We want the biaxial strain in the (001) plane at which Bi4Te3S3 (R3m) has a minimum direct gap of 0.20 eV, give or take 0.01 eV. The runs below use PBE+D3(BJ) in Quantum ESPRESSO. Only the following settings are available for the runs: 0, +1.5, +3 and +4.5 %.

A first calculation at 0 % comes out at 0.30 eV. Too high on the first try, and that try was already at one end of the range. So the remaining candidates all lie on one side, and the next run uses +1.5 %, giving 0.26 eV. Right direction, not far enough yet. The run at +3 % gives 0.23 eV. A straight line through the last two runs reaches the target at about +4.5 %. The nearest available setting is +4.5 %, which gives 0.20 eV. The result is within the tolerance around the target, which ends the search after four runs.